**Locating the share of Sn replaced by Si that yields a desired band gap for Ti4PdPt3Sn4 (P-43m)**

At which share of Sn replaced by Si does the band gap of Ti4PdPt3Sn4 (P-43m) reach 0.736 eV, within 0.004 eV? We answer this with AM05 calculations in SIESTA. Prior relaxation of the structures used r2SCAN. Calculations are available only at 0, 25, 50, 75 and 100 %.

The first run, at 100 %, gives 0.852 eV. The opening run at the edge of the range produced a value that is too high. With one side excluded, the search continues at 50 %, which yields 0.770 eV. A linear estimate from the last two points places the target near 29 %. We run the closest setting, 25 %, and obtain 0.738 eV. The result is close enough to the target of 0.736 eV, so no further runs are needed.